Calculations with LAK in VASP determine the band gap of 12 crystals of three elements, one at a time, until one comes to 2.78 eV, within 0.20 eV. The crystal structures were relaxed beforehand with PBEsol.

The candidates and their known mean atomic masses are:

| candidate | structure | mean atomic mass (u) |
|---|---|---|
| Ta3Mo3N4 | P4mm | 89 |
| In2CoCu | P4/mmm | 88 |
| HfSiGe2 | P3m1 | 88 |
| Cs4I3Cl | Im-3m | 118 |
| KNa3Cl4 | Pm-3m | 31 |
| TaNbP2 | Pc | 84 |
| Mg2SiO4 | Imma | 20 |
| MgCoF4 | Cmmm | 27 |
| Mg3ZnO4 | Pm-3m | 25 |
| Cs4As3Cl3 | Cm | 86 |
| Fe2MoB4 | Immm | 36 |
| GdScIn | P6_3/mmc | 106 |

Among crystals of three elements, a higher mean atomic mass has mostly gone with a smaller band gap in earlier results. The search uses this to pick the next candidate.

The search starts with TaNbP2, which gives 0.00 eV.

The result falls short of the target. Fe2MoB4, whose mean atomic mass is lower at 36 u, follows and gives 0.00 eV.

Too low, so the search moves to a lower mean atomic mass. Mg2SiO4, with 20 u, gives 5.71 eV.

A straight line through the last two results puts the target at a mean atomic mass of about 28 u. MgCoF4 comes nearest among those left, at 27 u, and gives 1.84 eV.

By a straight line through the two latest results, the target lies near a mean atomic mass of 25 u. The nearest remaining candidate is Mg3ZnO4, with 25 u, which gives 3.31 eV.

Expected range for the mean atomic mass: 25 u to 27 u, from the results so far and the search rule. Target: 2.78 eV. No untried candidate falls inside this range. Nearest computed value: 3.31 eV, for Mg3ZnO4.